Finding the biaxial strain in the (0001) plane for a target density in Li2MgMn3O8 (R-3m)

We look for the biaxial strain in the (0001) plane at which Li2MgMn3O8 (R-3m) has a density of 3.809 g/cm³. A deviation of up to 0.009 g/cm³ is accepted. The calculations use CHGNet 0.3.0 in the chgnet package. We can run calculations at the following settings only: -2.4, -1.6, -0.8 and 0 %.

The first setting tried is 0 %. The calculation gives 3.794 g/cm³.

The current value is too low. From physics, stretching a crystal usually lowers its density. The search therefore moves to -0.8 %. This run gives 3.837 g/cm³.

Between -0.8 % and 0 % the result passes the target of 3.809 g/cm³. Neither of these neighbouring settings lands within the tolerance. There is no further setting between them. The closest is 0 %, giving 3.794 g/cm³. Linear interpolation places the target at about -0.28 %.